Goal: find the strain along [010] under uniaxial stress at which the minimum direct gap of Zn4TeSe2S (Cm) reaches 1.336 eV, within 0.010 eV. Calculations with r2SCAN in VASP answer this. Possible settings: -2.4, -1.2, 0, +1.2 and +2.4 % only.

First run at 0 % gives 1.407 eV. Too high. With one point the direction is unknown, so the next run is at −2.4 %, giving 1.265 eV.

A linear estimate from the last two runs points to about −1.2 %. The closest available setting, −1.2 %, gives 1.342 eV. Close enough to 1.336 eV, and the search stops here.